Among 8 films that contain fluorine, one with a net spin moment per atom of 0.57 μB (tolerance 0.01 μB) is sought. Candidates are calculated one by one using PBE in Quantum ESPRESSO 7.5. Starting point: mean nearest-neighbour distance per candidate, from earlier calculations.

| candidate | crystal structure | film | mean nearest-neighbour distance (Å) |
|---|---|---|---|
| Cs2TlFeF6(110) | Fm-3m | 13.3 Å | 2.239 |
| Rb2KCrF6(110) | Fm-3m | 6.3 Å | 2.168 |
| LiFeF4(100) | Cmmm | 9.7 Å | 1.879 |
| MgNiF4(100) | Cmmm | 9.9 Å | 1.979 |
| CrCuF4(100) | Cmmm | 6.8 Å | 1.965 |
| AlFeF5(100) | Immm | 9.0 Å | 1.828 |
| Rb2LiFeF6(11-20) | P-3m1 | 6.1 Å | 2.085 |
| VBiN2F2(010) | Cmmm | 7.5 Å | 2.006 |

Earlier results for films that contain fluorine show that those with a larger mean nearest-neighbour distance mostly have a smaller net spin moment per atom. This guides the choice of candidates.

1. The search begins with Cs2TlFeF6(110), for which the result is 0.50 μB.
2. The value falls short of the target. Next is Rb2KCrF6(110), which has a smaller mean nearest-neighbour distance (2.168 Å). Result: 0.30 μB.
3. The result for Rb2KCrF6(110) moved away from the target, against the rule of thumb. Mean nearest-neighbour distance is therefore not the only factor. The search continues. Since the result is below target, VBiN2F2(010) is chosen for its smaller mean nearest-neighbour distance of 2.006 Å. It gives 0.02 μB.
4. The value for VBiN2F2(010) went the wrong way, which shows that mean nearest-neighbour distance is not all that counts. The search proceeds. Since the result is below target, AlFeF5(100) is chosen for its smaller mean nearest-neighbour distance of 1.828 Å. It gives 0.57 μB.

The search ends here with this crystal. Total: four runs.